For LiScF4 (R-3m), which pressure brings the lattice parameter c to 16.1946 Å, give or take 0.0600 Å? We find out by running PET-MAD-S 1.6 in UPET. Calculations can be done at 0, 1.5, 3 and 6 GPa and at no other settings.

A first run at 0 GPa comes out at 16.8522 Å. The current value is too high. From physics, pressure usually shortens the lattice parameters, so the search moves on to 3 GPa. The result is 16.3886 Å. Closer, but short of the target, so the next run is at 6 GPa, a bit further. Result: 16.0639 Å. There is no setting that meets the target. It lies between the results for 3 GPa and 6 GPa, and neither is close enough. We keep 6 GPa as the closest, with 16.0639 Å, and note that a linear interpolation gives about 4.8 GPa for 16.1946 Å.

Putting it all together, the runs appear below in the sequence they were carried out.

```
pressure (GPa)	c (Å)
0	16.8522
3	16.3886
6	16.0639
```